### Crystals that contain caesium screened for a given minimum direct gap

Among 10 crystals that contain caesium, we looked for a crystal with a minimum direct gap of 1.22 eV, within 0.30 eV. Each candidate was calculated separately with GLLB-SC in GPAW. The crystal structures had been relaxed beforehand with PBE. The following table lists the mean atomic mass, already known for each candidate.

\begin{tabular}{lrr}
\hline
candidate & structure & mean atomic mass (u) \\
\hline
CsPbCl3 & I4/mcm & 89.3 \\
CsRbSc2Se4 & C2/m & 78.0 \\
CsGeBr3 & R3m & 89.1 \\
CsBSe3 & P2\_1/c & 76.1 \\
CsBe2BO3F2 & R32 & 27.5 \\
Cs2SnPbBr6 & P4/mmm & 107.1 \\
CsTlBr3 & Fm-3m & 115.4 \\
CsGeI2Br & Pmmm & 107.8 \\
CsPbF3 & cubic perovskite & 79.4 \\
CsClO3 & R3m & 43.3 \\
\hline
\end{tabular}

We used a trend seen in earlier results for crystals that contain caesium: a higher mean atomic mass mostly went with a smaller minimum direct gap. The first candidate was CsPbCl3, whose minimum direct gap came out at 4.08 eV. Since the value was too high, the next candidate had a higher mean atomic mass. This was CsTlBr3, with a mean atomic mass of 115.4 u, and it gave 1.39 eV. That result matched 1.22 eV within the tolerance, so the search stopped after two runs.